The goal is to find the biaxial strain in the (110) plane that brings the density of Hf2SiGeO8 (I-4) to 7.604 g/cm³, with a tolerance of 0.030 g/cm³. Each run is a MACE-MPA-0 calculation in MACE 0.3.16. The available runs cover -3, -1.5, 0, +1.5 and +3 %, and no other settings.

Our first run is at 0 %. The result is 7.904 g/cm³.
We move to +3 %, since the value so far is too high and stretching a crystal usually lowers its density. This run gives 7.616 g/cm³.
This lies within the tolerance of the target, so no further runs are needed.